We look for the share of P replaced by N that brings the lattice parameter a of AlP (zinc blende) to 4.6422 Å within 0.0500 Å, calculating with PET-OMAD-S in UPET. Within this protocol, a run can be made at each of 0, 25, 50, 75 and 100 %, and at no setting outside this list.

Starting at 50 %, the result is 4.9076 Å.

A second run at 75 % is needed, as the value is too high and one point alone cannot show which way to go. It yields 4.6603 Å. That is within the tolerance, and no further run is needed.